## Searching films with (100) faces for a target ionisation energy

Among 17 films with (100) faces, which reaches an ionisation energy of 5.994 eV to within 0.200 eV? Calculations with SIESTA at the PBEsol level, one crystal at a time, decide it. The geometries come from an earlier PBE relaxation.

The band gap of each candidate is known from earlier calculations and listed below.

| candidate | crystal structure | film | band gap (eV) |
|---|---|---|---|
| MgNb2O6(100) | P-42_1m | 9.5 Å | 2.97 |
| La4Se3N2(100) | Pnnm | 14.4 Å | 0.70 |
| AlIn2As2N(100) | Imm2 | 7.7 Å | 0.17 |
| LiAgF2(100) | Pmn2_1 | 7.8 Å | 1.20 |
| LaAgSO(100) | P4/nmm | 12.3 Å | 1.21 |
| ZrGeO4(100) | I-4m2 | 5.8 Å | 2.42 |
| Sr4Bi2O(100) | I4/mmm | 5.1 Å | 1.05 |
| KLi2PS4(100) | I-42m | 6.5 Å | 2.70 |
| Zn4CdSe5(100) | I-4m2 | 4.1 Å | 2.41 |
| Si3Ge(100) | C2 | 10.1 Å, H-capped | 0.33 |
| Si2C(100) | Imm2 | 6.5 Å | 0.28 |
| Al2O3(100) | C2/m | 11.6 Å | 4.21 |
| Al5AsP3N(100) | – | 8 Å, N at the surface | 1.22 |
| CaMgH4(100) | P2_1/m | 11.5 Å | 2.43 |
| ScAl2Ga3N6(100) | – | 10 Å, Sc at the surface | 2.29 |
| ZnSnO3(100) | C2/m | 6.3 Å | 0.53 |
| YInN2(100) | P4/nmm | 3.4 Å | 0.82 |

Earlier results show that, for films with (100) faces, the ionisation energy is mostly higher when the band gap is larger. This guides which candidate comes next.

1. The first candidate is ScAl2Ga3N6(100), with an ionisation energy of 4.315 eV.
2. Below the target, hence Al2O3(100) next, whose band gap of 4.21 eV is larger. Result: 7.070 eV.
3. Above the target, hence MgNb2O6(100) next, whose band gap of 2.97 eV is smaller. Result: 7.519 eV.
4. Contrary to the rule of thumb, MgNb2O6(100) moved the result away from the target. The band gap alone does not decide, and the search continues. Since the value is too high, we pick Zn4CdSe5(100) with its smaller band gap (2.41 eV) and obtain 5.842 eV.

That matches 5.994 eV within tolerance, and this crystal is the one looked for, found after four runs.